**Setting the density of InP (zinc blende) by share of P replaced by N**

This search uses PBE in VASP to find out at which share of P replaced by N the density of InP (zinc blende) comes to 5.0 g/cm³, within 0.1 g/cm³. The available settings are limited to 0, 25, 50, 75 and 100 %.

The first run, at 75 %, gives 6.0 g/cm³. Since the result is above the target and one run cannot show the way, the next run is at 50 %. It comes out at 5.5 g/cm³. By a linear estimate from the last two points, the target sits at about 25 %. The run at 25 %, the closest available, gives 5.0 g/cm³. With 5.0 g/cm³ at 25 %, the target of 5.0 g/cm³ is met, after three runs.